To find the biaxial strain in the (0001) plane at which CrC (WC type) has a density of 6.82 g/cm³ within 0.02 g/cm³, runs at several settings are calculated with rSCAN in GPAW. Calculations are available only at -3, -2, -1 and 0 %.

At 0 %, the first calculation gives 6.51 g/cm³. The value found up to this point is too low. Stretching a crystal usually lowers its density, so the search moves to -1 %, where the result is 6.61 g/cm³.

A linear estimate from the two latest runs gives about -3.1 %. Running at -3 %, the closest available setting, yields 6.82 g/cm³. The result is within the tolerance, and with that the search is complete after three runs.

All the runs described above are collected in the following table, in the order they were carried out.

```json
[
  {"strain (%)": 0, "density (g/cm³)": 6.51},
  {"strain (%)": -1, "density (g/cm³)": 6.61},
  {"strain (%)": -3, "density (g/cm³)": 6.82}
]
```